At which thickness of a film with (11-20) faces does the work function of TaNbN2 (P-6m2) reach 4.329 eV? A deviation of 0.010 eV is allowed. The runs use PBEsol in VASP 6.6.1. The settings at which a calculation may be performed are restricted to 4.4, 5.9, 7.3 and 8.8 Å.

The first result is 4.244 eV. It comes from the run at 5.9 Å.

The value is below the target. The direction is not yet known. A second run at 7.3 Å gives 4.298 eV.

The value moved toward the target. It did not reach it. A run at 8.8 Å, further in the same direction, gives 4.326 eV.

This is within the tolerance. The search ends here.

The next table gathers the runs. Each row is one run, in the order it was made.

| thickness (Å) | work function (eV) |
|---|---|
| 5.9 | 4.244 |
| 7.3 | 4.298 |
| 8.8 | 4.326 |